At which pressure does the lattice parameter a of Y2Al2SiGe (Amm2) come to 5.618 Å, within 0.010 Å? We answer this with PBEsol calculations in GPAW 26.7.0. Calculations are available only at 0, 4, 8 and 16 GPa.

We begin at 8 GPa, which gives 5.553 Å. It is known that pressure usually shortens the lattice parameters. As the result was too low, the search moved to 0 GPa and obtained 5.692 Å. A straight line through the two most recent points meets the target near 4.3 GPa. The run at 4 GPa, the nearest possible setting, yields 5.617 Å. With 5.617 Å at 4 GPa, the target is met after three runs.

In order of execution, the runs are as follows.

| pressure (GPa) | a (Å) |
|---|---|
| 8 | 5.553 |
| 0 | 5.692 |
| 4 | 5.617 |